### Search over thickness of a film with (110) faces for a set ionisation energy in LiF (rock salt)

Target: an ionisation energy of 7.552 eV for LiF (rock salt), within 0.004 eV. The setting varied is thickness of a film with (110) faces, and each run uses r2SCAN in the unnamed plane-wave code. No settings other than 4.3, 9.9, 15.6 and 21.3 Å are available for calculation.

First run: 7.566 eV at 21.3 Å. The first run used a setting at one end of the available range, and its value was too high. Only settings on one side therefore remain, and the next is 9.9 Å, which gives 7.555 eV. The result is close enough to the target, and no further runs are needed.